We search for the biaxial strain in the (100) plane at which the density of GaCuTeSe (Cc) reaches 5.63 g/cm³ within 0.01 g/cm³, computing each run with PBE in GPAW. The setup permits runs at -1, 0, +1 and +2 %. No intermediate or further settings enter the calculation.

The first run, at +1 %, gives 5.47 g/cm³. So far the value is too low. We know that stretching a crystal usually lowers its density. The next run therefore uses −1 % and returns 5.63 g/cm³. This is close enough to the target of 5.63 g/cm³, and the protocol ends after two runs.